The question is which of 9 crystals of space group P321 has a maximum zone-centre phonon frequency without LO shift of 609.50 cm⁻¹, within 10.00 cm⁻¹. I calculate the maximum zone-centre phonon frequency without LO shift with MACE-MPA-0 in MACE, one candidate at a time.

The table below lists the bulk modulus of each candidate from earlier calculations.

| candidate | bulk modulus (GPa) |
|---|---|
| Ta5Cr5N12 | 173 |
| NbVN2 | 275 |
| TiNbN2 | 281 |
| NbMoN2 | 314 |
| Ta5V5N12 | 214 |
| Ta5W5N12 | 253 |
| Ta5Nb5N12 | 284 |
| Ta5NbV2S12 | 101 |
| Ta5NbFe2S12 | 111 |

Among crystals of space group P321, a higher bulk modulus has mostly gone with a higher maximum zone-centre phonon frequency without LO shift in earlier results, so I chose the next candidate on that basis. The first calculation, for Ta5Cr5N12, gives a maximum zone-centre phonon frequency without LO shift of 580.62 cm⁻¹. Since the result is below the target, I picked a crystal with a higher bulk modulus: Ta5V5N12, at 214 GPa. It gives 609.29 cm⁻¹. This crystal meets the criterion, so I stopped after two runs.